## Search over share of Co replaced by Rh for a target volume per atom of Co3Ir (Pmm2)

The aim was to find the share of Co replaced by Rh at which the volume per atom of Co3Ir (Pmm2) reached 12.0 Å³, within 0.1 Å³. This was determined by calculations with PBE in Quantum ESPRESSO 7.5. No settings other than 0, 33.3, 66.7 and 100 % could be used for the runs.

The initial setting was 66.7 %, for which 13.6 Å³ was obtained. Being too high, the result called for a second run, since one run alone did not indicate the direction. At 100 %, the value was 14.2 Å³. The last step had gone in the wrong direction, so the next run was made on the other side, at 33.3 %. It gave 12.7 Å³. Drawing a straight line through the two most recent results gave an estimate of about 2 %. At 0 %, the nearest setting available, the value was 12.0 Å³. As this was within the tolerance, the search stopped at that point.